## Ba2LaNbO6 (C2/m): determination of the strain along [010] under uniaxial stress that yields a specified density

Calculations with r2SCAN in the unnamed code were used to establish at which strain along [010] under uniaxial stress the density of Ba2LaNbO6 (C2/m) comes to 6.129 g/cm³, with a tolerance of 0.004 g/cm³. No settings other than -1, 0, +1 and +2 % are accessible in the calculations.

An initial calculation at +1 % resulted in 6.154 g/cm³.
It is known that stretching a crystal usually lowers its density. Because the current value is too high, +2 % was chosen next, and it yielded 6.127 g/cm³.
The required value of 6.129 g/cm³ is reproduced within the tolerance. No further settings were tried.
If exactly 6.129 g/cm³ is required, interpolation between the runs gives a setting of about +1.93 %.